### Selecting from crystals of two elements by maximum atomic spin moment

Using PBE in Quantum ESPRESSO, we calculate the maximum atomic spin moment of 9 crystals of two elements one at a time until one comes to 2.74 μB, within 0.09 μB.

The density of states near the Fermi level of each candidate is known from earlier calculations and is listed below.

```
candidate   structure  DOS within 0.2 eV of the Fermi level (states/eV per atom)
FeCo2          I4/mmm                                                       0.77
Au7Mo           Im-3m                                                       0.44
Mn2Au          I4/mmm                                                       0.65
Fe4Pt          I4/mmm                                                       0.88
Cr3S4            C2/m                                                       0.37
Ni3Cu            Pmmm                                                       1.44
Co3Pd           P-6m2                                                       1.03
Mn3Ge      Cu3Au type                                                       1.19
Ni2Cu       CdI2 type                                                       1.38
```

Among crystals of two elements, a higher density of states near the Fermi level has mostly gone together with a smaller maximum atomic spin moment in earlier results, and we use this to choose.

For the first candidate, Ni2Cu, the calculation gives 0.53 μB. The value is below the target, so we turn to a crystal with a lower density of states near the Fermi level. For Mn2Au, at 0.65 states/eV per atom, the result is 3.37 μB. The linear estimate from the last two results places the target near a density of states near the Fermi level of 0.81 states/eV per atom. The closest remaining candidate is FeCo2, at 0.77 states/eV per atom, which yields 2.64 μB. There is no match, then. According to both the search rule and the results in hand, the crystal we want ought to have a density of states near the Fermi level somewhere between 0.65 states/eV per atom and 0.77 states/eV per atom. None of the untried candidates lies between those values. Of everything computed, FeCo2 came closest, at 2.64 μB.